The question is which strain along [010] under uniaxial stress gives WMoSe4 (C2/m) a minimum direct gap of 1.169 eV, with a tolerance of 0.007 eV. PBE+D3(BJ) calculations in VASP 6.6.1 settle it. Only the settings -4.5, -3, -1.5 and 0 % are available for calculation, and no values in between can be run.

Starting at 0 %, the result is 1.204 eV. The search began at the limit of the available settings, and the result there was too high. With only one direction left open, the next run took -1.5 % and returned 1.168 eV. That result is within the tolerance, and the search stops after two runs.